Control of isotopically pure lattice thermal conductivity at 300 K in Ca2ZnN2 (I4/mmm) by pressure

Problem: determine the pressure that gives Ca2ZnN2 (I4/mmm) an isotopically pure lattice thermal conductivity at 300 K of 15.31 W/(m K) ± 0.50 W/(m K). Method: PET-OMAD-S, as run in UPET 0.3.1. Runs can be carried out at 0, 4, 8 and 16 GPa, and at no other setting.

The first run, at 16 GPa, gives 19.06 W/(m K). An extreme setting was used first, and the value it produced is above the target. Because no setting lies further out, the search proceeds inward to 8 GPa, which gives 15.08 W/(m K).

This agrees with the target of 15.31 W/(m K) to within the tolerance, which ends the search after two runs. If the runs are interpolated, the setting that gives exactly 15.31 W/(m K) is about 8.46 GPa.